Among 14 crystals of space group Pc, we look for a band gap of 1.457 eV, allowing a tolerance of 0.100 eV. The band gap is computed with PBE in VASP, one candidate at a time. The table below lists the formation energy of the candidates, as obtained in earlier calculations.

```
candidate,formation energy (eV/atom)
CsRbI8,-0.817
HfSiO4,-3.024
VWO4,-2.024
CsRbCl8,-0.875
CoNi2Cu4Ir,0.045
Mg2SiSnN4,-0.720
K2CdPbSbP,-0.266
TiWO4,-2.326
HfWO5,-2.656
Hf2SiSnO8,-2.726
TaSbP4O10,-1.704
Ru2SnSeS2,-0.350
Al4As3P,-0.519
LuTaO4,-3.275
```

Earlier results for crystals of space group Pc show a tendency for the band gap to be smaller when the formation energy is higher. This is used to guide the selection. The first candidate is Hf2SiSnO8, with a band gap of 2.808 eV. With the result above the target, we continue with TaSbP4O10, whose formation energy is higher at -1.704 eV/atom. It gives 1.645 eV. The result lies above the target. Moving to a higher formation energy, we calculate CsRbCl8 (formation energy -0.875 eV/atom) and find 2.550 eV. The calculation for CsRbCl8 does not follow the rule of thumb, since the result moves away from the target. Other factors besides the formation energy matter, so we continue. Since the result is too high, the next candidate should have a higher formation energy. We choose CoNi2Cu4Ir, with 0.045 eV/atom, and obtain 0.000 eV. A straight line through the last two results puts the target at a formation energy of about -0.481 eV/atom. Of the crystals left, Al4As3P comes nearest, with -0.519 eV/atom, and gives 1.465 eV. With this result, the crystal sought has been found, after five runs in total.